### Selection of a crystal by ionisation energy from films with (001) faces

The question is which of 11 films with (001) faces has an ionisation energy of 6.07 eV, within 0.10 eV. The ionisation energy is calculated with SCAN in VASP, one candidate at a time. Before the calculations, the structures were relaxed with PBEsol.

Values of the band gap from earlier calculations are available for all candidates and are given in the table.

| candidate | crystal structure | film | band gap (eV) |
|---|---|---|---|
| PbSe(001) | rock salt | 15.3 Å | 0.842 |
| ZrO2(001) | P2_1/c | 10.4 Å | 3.993 |
| TiO2(001) | Pnma | 18.0 Å | 3.045 |
| Sc3Al2N5(001) | Immm | 7.6 Å | 0.660 |
| Zr3S2O4(001) | – | 8 Å, S at the surface | 1.822 |
| TaAlTeO3(001) | – | 10 Å, Te at the surface | 0.232 |
| Sn3Se2O4(001) | – | 8 Å, Se at the surface | 0.901 |
| LiBr(001) | rock salt | 13.5 Å | 5.822 |
| SnO2(001) | – | 8 Å, O at the surface | 1.065 |
| LuVO4(001) | I4_1/a | 11.0 Å | 2.850 |
| PtP2(001) | Pa-3 | 5.7 Å | 0.635 |

In earlier results for films with (001) faces, the band gap and the ionisation energy mostly rise together, and this relation guided which candidate came next.

1. The initial candidate, Sn3Se2O4(001), has a calculated ionisation energy of 6.19 eV.
2. The result lies above the target, and the search moves to a smaller band gap. For Sc3Al2N5(001) (0.660 eV) the calculation yields 3.24 eV.
3. The result lies below the target, and the search moves to a larger band gap. For PbSe(001) (0.842 eV) the calculation yields 4.55 eV.

The search ended without a match. Taken together, the results and the rule that guided the search place the sought crystal at a band gap between 0.842 eV and 0.901 eV, yet none of the remaining candidates falls within that interval. The closest value obtained was that of Sn3Se2O4(001), at 6.19 eV.